Searching among crystals of three elements for a target longitudinal speed of sound

The target is a longitudinal speed of sound of 3.062 km/s, within 0.200 km/s, among 11 crystals of three elements. Calculations with PBEsol in GPAW were done for one candidate at a time. The mean atomic mass was already available for all the candidates and is listed below.

```
candidate	structure	mean atomic mass (u)
ScInN2	R3m	47
Si7PbC8	F-43m	31
GaB3As4	Pmm2	50
LiAlSn	half-Heusler	51
KLaTe2	R-3m	108
Mg3ZnS4	Pm-3m	33
KAg2Sb	Heusler	94
MgCo3C	Pm-3m	43
AlIn2P3	I-4m2	58
Ca4As2O	I4/mmm	47
Zn3CdO4	P3m1	47
```

Previous results indicate that, for crystals of three elements, those with a higher mean atomic mass tend to have a lower longitudinal speed of sound. I used this to select the candidates.

First, ScInN2 was calculated, and the result is 6.215 km/s.

The value is above the target, so the next candidate has a higher mean atomic mass. This is KAg2Sb (94 u), which gives 3.043 km/s.

This is close enough to 3.062 km/s to meet the tolerance, so this crystal is the one that was wanted.